Which of the point defects in crystals that contain scandium has the wanted defect formation energy?

Using the unnamed code with r2SCAN, we calculate the defect formation energy of 9 point defects in crystals that contain scandium one at a time until one comes within 0.30 eV of 9.53 eV.

Each candidate's outward shift of the neighbours has been calculated before, and the values are gathered here.

```
candidate,crystal structure,defect,mean outward shift of neighbours (Å)
Sc5Ta5Ge6,Pm,"Ge vacancy (site 1 of 6), cell of 31 atoms",-0.004
Sc3S2,R-3m,"S vacancy, cell of 34 atoms",-0.030
Sc2AlInO6,R3,"In vacancy, cell of 39 atoms",0.153
ScAlO3,R3c,"O vacancy, cell of 39 atoms",-0.011
YScInN3,I4mm,"Sc vacancy, cell of 29 atoms",0.237
Sc4Co7Ge6,Im-3m,"Sc-on-Co antisite (6-fold site), cell of 34 atoms",0.127
Sc3AlGaN5,Cm,"Sc vacancy (site 3 of 3), cell of 29 atoms",0.101
Sc2SeO2,I4/mmm,"Se vacancy, cell of 44 atoms",-0.089
ScZrAgSe4,Imma,"Zr vacancy, cell of 27 atoms",0.019
```

Earlier results for point defects in crystals that contain scandium show that those with a larger outward shift of the neighbours mostly have a higher defect formation energy, which helps guide the choice here. First up is the In vacancy in Sc2AlInO6, which gives 8.13 eV. Since the result is below the target, the next candidate should have a larger outward shift of the neighbours. We pick the Sc vacancy in YScInN3 (0.237 Å), which gives 9.38 eV. That settles it: this is the crystal the search set out to find.